### Setting the volume per atom of Al5As2P3 (R3m) through the biaxial strain in the (0001) plane

The aim here is to find the biaxial strain in the (0001) plane that gives Al5As2P3 (R3m) a volume per atom of 23.0 Å³ within 0.1 Å³. All calculations were done with PET-MAD-S 1.6 in UPET 0.3.1. Only 0, +1.5, +3 and +4.5 % can be used as settings.

I started at 0 %, which gives 21.5 Å³.

At this point the result was too low. It is known that stretching a crystal usually gives it more volume, so the next run used +1.5 % and gave 22.0 Å³.

Drawing a straight line through the two most recent results puts the target at roughly +4.5 %. The nearest setting I can use is +4.5 %. It gives 23.0 Å³.

That is close enough to the target of 23.0 Å³, and no further runs were needed.